The target is a density of states near the Fermi level of 1.05 states/eV per atom, within 0.04 states/eV per atom. There are 10 films that contain vanadium to choose from. Candidates are calculated one by one, using PBEsol in VASP. Each candidate's mean nearest-neighbour distance comes from an earlier calculation. The table gathers these values.

| candidate | crystal structure | film | mean nearest-neighbour distance (Å) |
|---|---|---|---|
| VNi3(100) | I4/mmm | 7.0 Å | 2.39 |
| TaVO4(100) | Cmmm | 13.1 Å | 1.91 |
| NbVS4(100) | Cmmm | 8.2 Å | 2.30 |
| VNi2(110) | Immm | 4.1 Å | 2.32 |
| V2Cr7(111) | – | 7 Å, V at the surface | 2.33 |
| TaVWSi6(110) | I4mm | 6.8 Å | 2.54 |
| TiVCN(110) | P4/mmm | 8.3 Å | 2.00 |
| Ta2V7(111) | – | 8 Å, Ta at the surface | 2.49 |
| TiV2W(110) | Heusler | 6.5 Å | 2.57 |
| V4GaS8(001) | F-43m | 14.4 Å | 2.27 |

Earlier results cover films that contain vanadium. In them, the density of states near the Fermi level is mostly higher where the mean nearest-neighbour distance is larger. This helps decide which candidate to try.

1. First comes VNi2(110). Its result is 0.81 states/eV per atom.
2. The value falls short. So the search moves to a larger mean nearest-neighbour distance. Next is Ta2V7(111), with 2.49 Å. It yields 1.49 states/eV per atom.
3. The last two results define a straight line. That line meets the target at a mean nearest-neighbour distance near 2.38 Å. So VNi3(100) is next, at 2.39 Å. It yields 1.21 states/eV per atom.
4. A linear estimate from the last two results gives a mean nearest-neighbour distance of about 2.33 Å. V2Cr7(111) is nearest among those left. Its mean nearest-neighbour distance is 2.33 Å, and it gives 1.07 states/eV per atom.

This is the crystal we were looking for.